This search determines which of 11 crystals that contain silicon reaches a band gap of 4.5 eV within 0.2 eV. The band gap is obtained with PBE0@PBE in GPAW, for one candidate per run. Structures used in these calculations had been relaxed with LDA. Known values of mean atomic mass for all candidates:

```
candidate          mean atomic mass (u)
MgSiO3 (C2/m)                      20.1
SiGeO4 (I4_1md)                    27.5
Si3SnO8 (C2)                       27.6
SiO2 (P4_2/mnm)                    20.0
SiGe3Se4S4 (P1)                    57.5
ZrSi2GeN4O2 (P1)                   30.8
Ca4SiIBr3 (P-43m)                  61.7
CaZnSi2O6 (C2/c)                   25.8
Si3GeO8 (C2)                       23.7
Si7Ge3 (Cm)                        41.4
ZrSiO4 (Cmmm)                      30.6
```

The choice is guided by earlier results for crystals that contain silicon: in these, the band gap is mostly smaller where the mean atomic mass is higher.

The search begins with MgSiO3, which gives 7.5 eV.

Above target. Selecting a higher mean atomic mass: Si7Ge3, mean atomic mass 41.4 u, result 1.6 eV.

Linear estimate: target at mean atomic mass ≈ 30.9 u. Nearest remaining candidate: ZrSi2GeN4O2, mean atomic mass 30.8 u. Result: 5.8 eV.

The search ends here without a candidate. According to the rule that guided it and the values computed so far, the wanted crystal would have a mean atomic mass from 30.8 u to 41.4 u, and none of the candidates not yet computed lies in that interval. Of the crystals computed, ZrSi2GeN4O2 came closest, at 5.8 eV.